Crystals that contain sodium screened by formation energy

Question: which of the 10 crystals that contain sodium has a formation energy of -2.1867 eV/atom, within 0.0700 eV/atom? The formation energy is calculated with PBEsol in VASP 6.6.1, one candidate at a time. Volume per atom of the candidates, from earlier calculations:

\begin{tabular}{lrr}
\hline
candidate & structure & volume per atom (Å³) \\
\hline
Cs4NaLiSb2Cl12 & I4/mmm & 29.8 \\
Na4WMoO8 & F-43m & 13.5 \\
Na4MgCu & I422 & 27.6 \\
Na2BiSbO4 & C2 & 15.1 \\
Na5In3O4 & Pm & 19.0 \\
NaSnS2 & Fd-3m & 21.5 \\
Na2PtI6 & Fm-3m & 36.2 \\
Na3Li2F5 & R-3m & 10.6 \\
NaTi2PC & P4mm & 18.7 \\
K3NaCr2O8 & P-3m1 & 15.7 \\
\hline
\end{tabular}

In earlier results for crystals that contain sodium, the formation energy is mostly higher where the volume per atom is larger. This is used to select among the candidates.

Starting with Na2BiSbO4, the formation energy comes out as -1.5017 eV/atom. The result exceeds the target. Next: Na3Li2F5, whose volume per atom is smaller (10.6 Å³). Result: -2.7811 eV/atom. The linear estimate for the volume per atom is about 12.7 Å³, and of the remaining candidates Na4WMoO8 comes nearest, with 13.5 Å³. It gives -2.1445 eV/atom. The result matches the target -2.1867 eV/atom, so this is the crystal looked for. The search stops after three runs.